# A worked example: pressure and the density of FeSbO2F2 (C2/c)

Our question: at what pressure does the density of FeSbO2F2 (C2/c) reach 5.082 g/cm³, within 0.030 g/cm³? We answer it with PET-OMat-S calculations in UPET. Our choice is limited to 0, 2, 4, 6 and 8 GPa. Any other setting is outside what we can compute.

The first run is at 0 GPa. It gives 4.923 g/cm³.

Physics tells us that pressure raises the density. The value is too low, so we step to 2 GPa. The result is 5.101 g/cm³. That is within the tolerance, so the search ends.